To find the biaxial strain in the (001) plane that gives Cd4Te2SeS (Pm) a maximum zone-centre phonon frequency without LO shift of 252.99 cm⁻¹ (within 1.00 cm⁻¹), we ran a series of PBEsol calculations in the unnamed plane-wave code. Only the settings -3, -1.5, 0, +1.5 and +3 % can be used here, so any value in between has to be judged from these runs.

Starting at 0 %, we obtain 258.50 cm⁻¹. Too high. One run is not enough to know which way to go, so the next run is at −1.5 %. It gives 264.37 cm⁻¹. A straight line through the last two runs reaches the target at about +1.4 %. The nearest available setting is +1.5 %, which gives 252.76 cm⁻¹. That meets the target within the tolerance, which ends the search after three runs.